**Choice of the biaxial strain in the (010) plane for a prescribed volume per atom of LiInSe2 (Pna2_1)**

Calculations with PBEsol (VASP) are used to find the biaxial strain in the (010) plane that brings the volume per atom of LiInSe2 (Pna2_1) to 25.944 Å³, within 0.030 Å³. Calculations are available only at the following settings: -3, -2, -1 and 0 %.

The search starts at -1 %, giving 25.685 Å³. It is known that stretching a crystal usually gives it more volume. As the value so far is too low, the search moves to 0 %, which gives 25.926 Å³. With this result inside the tolerance, the search concludes after two runs.